**Screening crystals that contain gallium for a target band gap**

Aim: a crystal among 10 crystals that contain gallium with a band gap of 4.9 eV, within 0.2 eV. Method: r2SCAN in VASP 6.6.1, one candidate at a time. The geometries had been relaxed with PBEsol before I ran these calculations. The mean atomic mass is already known for each candidate:

```
candidate   structure  mean atomic mass (u)
Li2AlGaO4        C2/m                 21.82
AlGaO3            R-3                 28.94
GaSbAs2            Pm                 85.33
Al2GaBP4         P3m1                 32.30
Al3GaSb3P          Cm                 68.37
Mg4GaCuO6        P2/m                 27.21
GaIn5As5N          Cm                 86.04
Ga2RhRu        P4/mmm                 85.86
Al3GaIn2N6         Cm                 38.70
GaFe3O          Pm-3m                 50.65
```

Guide for the search: among crystals that contain gallium, earlier results show that a higher mean atomic mass mostly comes with a smaller band gap. Run 1: GaIn5As5N, with a band gap of 0.0 eV. Too low. The next candidate has a lower mean atomic mass: Li2AlGaO4 (21.82 u). The result is 5.6 eV. The linear estimate points to a mean atomic mass of about 29.85 u. I take AlGaO3, whose mean atomic mass of 28.94 u is nearest among the remaining ones, and get 4.9 eV. With this crystal the target is met, and I end the search after three runs.